Workflow record: band gap of BN (P6_3/mmc) controlled by strain along [11-20] under uniaxial stress

This search looked for the strain along [11-20] under uniaxial stress that brought the band gap of BN (P6_3/mmc) to 3.345 eV, with a tolerance of 0.005 eV, using LDA in FLEUR. The crystal structures had been relaxed with rev-vdW-DF2 before these calculations. Runs were possible only at the following settings: -1.6, -0.8, 0, +0.8 and +1.6 %.

A first calculation was made at 0 %. The result was 3.355 eV. As the value exceeded the target and one run could not show the direction, a second run was made at −0.8 %. It returned 3.372 eV.

A straight line through the last two runs reached the target at about +0.47 %. The nearest setting available was +0.8 %, which gave 3.328 eV. The target of 3.345 eV fell between the results of 0 % and +0.8 %, two neighbouring settings, and neither result was within the tolerance. The search therefore ended without a match. Of the two, 0 % came closest, with 3.355 eV. Interpolating linearly between the two results gave an estimate of about +0.30 % for the target.

Each run from the steps above appears in the table below, listed in the order of execution.

| strain (%) | band gap (eV) |
|---|---|
| 0 | 3.355 |
| −0.8 | 3.372 |
| 0.8 | 3.328 |